# Tuning the electron affinity of GeSnSe2S2 (single layer) by strain along a shortest lattice vector under uniaxial stress

The aim is the strain along a shortest lattice vector under uniaxial stress that brings the electron affinity of GeSnSe2S2 (single layer) to 5.635 eV within 0.010 eV. The calculations use PBEsol in SIESTA. Calculations are available only at -2, -1, 0, +1 and +2 %.

A first run at 0 % returns 5.567 eV.

Since the result falls short of the target and the direction of change is not yet known, a second run follows at +1 %, yielding 5.631 eV. With this, the search for 5.635 eV is complete after two runs.